Selection of a crystal with a target longitudinal speed of sound from crystals of space group P2/m

The question is which of 14 crystals of space group P2/m has a longitudinal speed of sound of 5.168 km/s, within 0.090 km/s. Candidates were calculated one after another with SevenNet-0 using SevenNet 0.13.0.

Earlier calculations have provided the volume per atom for each candidate. These values are given below.

```
candidate    volume per atom (Å³)
Mn3Al6NiCu2                  12.9
Al5CoCu3                     15.5
TaW2Mo                       16.6
MnCoAs2P2                    14.4
FeCo3Ni4                     10.9
Mg2ZnCd3Se6                  23.1
Mg3HgO4                      11.1
FeNiPtIr                     13.3
MnFeNiPt                     12.1
TaNb3Se8                     23.5
ZrHf3O8                      12.9
NbW2Mo                       16.6
Mn3ZnF8                      13.4
Co3Cu5                       11.5
```

For crystals of space group P2/m, earlier results indicate that the longitudinal speed of sound is mostly lower where the volume per atom is larger. This was taken into account when the candidates were chosen.

The first candidate is Mn3ZnF8, whose longitudinal speed of sound was calculated as 5.465 km/s. This result is too high, so a candidate with a larger volume per atom was taken next: MnCoAs2P2, with a volume per atom of 14.4 Å³. It gave 6.028 km/s. Contrary to expectation, the result for MnCoAs2P2 lies further from the target, so the volume per atom alone is not decisive. Further candidates were then calculated. A crystal with a larger volume per atom was needed after this high value, and TaW2Mo, at 16.6 Å³, was calculated, giving 4.460 km/s. By a linear estimate from the two latest results, the target corresponds to a volume per atom of about 15.6 Å³. The closest remaining candidate, Al5CoCu3 at 15.5 Å³, yielded 5.157 km/s. The result matches the target of 5.168 km/s, and the search among the crystals was ended.